Among 11 crystals of 5 elements, we look for one whose effective hole mass comes to 0.65 mₑ within 0.03 mₑ, calculating the effective hole mass with PBEsol in VASP for one candidate after another. Earlier calculations provide the band gap for every candidate, as collected below.

| candidate | structure | band gap (eV) |
|---|---|---|
| MgZn3Te2SeS | Pm | 1.0 |
| Y2ScAl2In3N8 | Pm | 1.4 |
| Mg3Zn6Cd3Se8S4 | Cm | 1.1 |
| MgZnCd2Te2S2 | P1 | 1.2 |
| Rb2Ti2Au2PN3 | Fmm2 | 0.8 |
| Li4Ge3SnN4O4 | P1 | 2.7 |
| YScAl2In2N6 | P3m1 | 1.4 |
| Al2GaIn2As2P3 | Pm | 0.6 |
| ScTaVAlO8 | I-4 | 2.0 |
| Al3GaSb2AsP | Pm | 0.7 |
| CsRbAgAsCl6 | F-43m | 1.0 |

Previous calculations on crystals of 5 elements indicate that the effective hole mass is mostly larger where the band gap is larger. This relation, limited to crystals of 5 elements, is used to choose the next candidate.

Taking Rb2Ti2Au2PN3 as the first candidate, we obtain an effective hole mass of 0.51 mₑ. As the last result is too low, we move to MgZn3Te2SeS, whose band gap is larger at 1.0 eV, and obtain 0.31 mₑ. Contrary to the rule of thumb, MgZn3Te2SeS takes the result further from the target, which shows that the band gap is not the only factor at work. We continue the search all the same. To raise the result, a crystal with a larger band gap is chosen, namely Y2ScAl2In3N8 at 1.4 eV, and it yields 0.67 mₑ. This meets the target 0.65 mₑ within the tolerance, and the search among the crystals concludes after three runs.